Finding the share of Te replaced by Se that sets the lattice parameter a of PbTe (rock salt)

This search finds the share of Te replaced by Se for which the lattice parameter a of PbTe (rock salt) equals 6.361 Å within 0.020 Å. Calculations: r2SCAN, GPAW. We can only run the calculations at 0, 25, 50, 75 and 100 %.

We start at 100 %. The result is 6.173 Å. The first run used an end setting and gave a value that was too low. Only settings on one side remain. The next is 50 %, which gives 6.360 Å. That is close enough to 6.361 Å. The search stops after two runs.